**Crystals that contain manganese screened for longitudinal speed of sound**

This section searches 14 crystals that contain manganese for a longitudinal speed of sound of 7.73 km/s, within 0.10 km/s. Calculations are done individually with SevenNet, using SevenNet-l3i5.

Known values of the mean atomic mass for all candidates are given in the following table.

| candidate | mean atomic mass (u) |
|---|---|
| NaMn2InSe4 (I-42m) | 70.45 |
| Mn3Fe9Co4 (Pmmm) | 56.45 |
| MnPd9Pt2 (P-3m1) | 116.91 |
| MnCoB2 (P2_1/m) | 33.87 |
| Mn3Zn4Pt (Cmmm) | 77.68 |
| La2MnSiO6 (P-1) | 45.68 |
| MnBe3Se4 (P-43m) | 49.73 |
| Mn4ZnCdS8 (F-43m) | 46.72 |
| MnZn3 (Cu3Au type) | 62.77 |
| MnFeNi9Pt (Amm2) | 69.51 |
| Ti2MnCdO6 (R-3) | 35.91 |
| MnZnSO (P3m1) | 42.09 |
| MnFeCoPt (Pmmm) | 91.20 |
| MnIn4Ni8Re3 (Pm-3m) | 96.40 |

The selection uses a trend from earlier results for crystals that contain manganese: where the mean atomic mass is higher, the longitudinal speed of sound is mostly lower.

The search starts with Ti2MnCdO6, which gives 6.49 km/s. Since the value is below the target, MnCoB2 is chosen next for its lower mean atomic mass of 33.87 u. It yields 7.66 km/s. The result matches the target, which identifies this crystal as the one sought and ends the search.